Selection of a crystal with a prescribed mean nearest-neighbour distance from crystals that contain cobalt

The aim is to identify, among 16 crystals that contain cobalt, a crystal whose mean nearest-neighbour distance is 2.828 Å to within 0.020 Å. Candidates are calculated one after another with LDA using VASP. For every candidate, the mean atomic mass is available in advance, as shown here.

```
candidate     structure  mean atomic mass (u)
CoO                R-3m                  37.5
Mn2Co4SnSb         R-3m                  73.3
CoMo             P4/mmm                  77.4
Al2CoNi          P4/mmm                  42.9
LiCo2Si         Heusler                  38.2
Co5Mo3              R32                  72.8
ZrCo2       cubic Laves                  69.7
Fe4Co3Pd         P4/mmm                  63.3
CoNiRu2Si8         P2/m                  45.4
Co2SiO4           I-42m                  30.0
AlInCo4           P-6m2                  62.9
CoSb6Se2          P-62m                 105.3
Co2NiPtGe4           Pm                  82.8
TiCoSi4            Amm2                  36.5
CoNi3Sn8         P4/mmm                  98.7
Co3IrSi4             R3                  60.2
```

The choice of candidate is guided by earlier results for crystals that contain cobalt: where the mean atomic mass is higher, the mean nearest-neighbour distance is mostly larger as well.

Calculated first, Co5Mo3 has a mean nearest-neighbour distance of 2.324 Å.

Since the result is below target, CoSb6Se2 is chosen for its higher mean atomic mass of 105.3 u. It gives 2.834 Å.

This value lies within the tolerance, which identifies the crystal sought. The search stops after two runs.